A crystal with a target transverse speed of sound among crystals of space group I-42d

The question is which of 9 crystals of space group I-42d has a transverse speed of sound of 3.68 km/s, within 0.07 km/s. The transverse speed of sound is calculated with PET-OMat-S in UPET 0.3.1, one candidate at a time.

Earlier calculations already give the volume per atom of every candidate. They are listed below.

```
candidate,volume per atom (Å³)
HfSe2,35.3
SiSe2,27.8
ZnGeAs2,23.6
GaCuS2,19.1
AgPN2,11.3
ZnGeP2,20.5
ZnSnAs2,26.3
MgZnSe2,25.3
ZnSiAs2,22.2
```

The choice of candidates rests on earlier results for crystals of space group I-42d: those with a larger volume per atom mostly have a lower transverse speed of sound.

First candidate: HfSe2, giving 1.00 km/s.

The value is too low, so a smaller volume per atom is needed. AgPN2, at 11.3 Å³, gives 3.66 km/s.

This crystal is the one being sought, so the search ends after two runs.